At which strain along [001] under uniaxial stress does the volume per atom of WMoSi4 (C2/m) come to 13.212 Å³, within 0.020 Å³? Calculations with PBEsol in VASP 6.6.1 are used to answer this. Only the settings -3, -1.5, 0, +1.5 and +3 % were available for the runs.

Starting at 0 %, the calculation gives 13.333 Å³. So far the result is too high, and because stretching a crystal usually gives it more volume, the search moves to -1.5 %. There the calculation gives 13.213 Å³. Here the target of 13.212 Å³ is met within the tolerance, after two runs in total.